### A search among crystals of three elements for a chosen effective hole mass

This search looks among 16 crystals of three elements for an effective hole mass of 0.98 mₑ within 0.03 mₑ. Candidates are taken one by one, and each is calculated with PBEsol+D3(BJ) in GPAW. The atomic positions and cell shapes had already been relaxed with PBEsol, not with the method used for these calculations.

For each candidate, the band gap is available from earlier calculations:

| candidate | band gap (eV) |
|---|---|
| MgZn4Se5 (R3m) | 1.37 |
| Cd3SeS2 (I-4m2) | 0.76 |
| B4Sb3P (P-43m) | 0.77 |
| Ge3SnSe8 (C2) | 1.26 |
| NaLiSe2 (P6_3/mmc) | 0.31 |
| Al2InSb3 (P3m1) | 0.66 |
| Al2GaN3 (Immm) | 2.67 |
| Li6MgF8 (Fm-3m) | 8.40 |
| MgZn2Te3 (P3m1) | 1.32 |
| MgZn2Se3 (P3m1) | 1.44 |
| SrZn2P2 (P-3m1) | 0.72 |
| LiHS (Pmc2_1) | 3.27 |
| MgCd2Se3 (Imm2) | 1.09 |
| B2SbP (P-4m2) | 0.49 |
| Cd4SeS3 (P-43m) | 0.86 |
| Al2InAs3 (P3m1) | 0.80 |

Earlier results for crystals of three elements show that those with a larger band gap mostly have a larger effective hole mass, and we use this to guide the choice.

1. MgZn2Se3 is the first candidate. Its result is 0.28 mₑ.
2. Because the last result is too low, the next choice is LiHS, a crystal with a larger band gap (3.27 eV). It gives 0.91 mₑ.
3. The value is too low. Li6MgF8, whose band gap is larger at 8.40 eV, comes next and gives 3.54 mₑ.

After three runs, we stop the search without having found the crystal we were looking for. The rule we followed, together with the values obtained so far, places the wanted band gap between 3.27 eV and 8.40 eV. No candidate left on the list lies in that interval. The nearest value we obtained was 0.91 mₑ, for LiHS.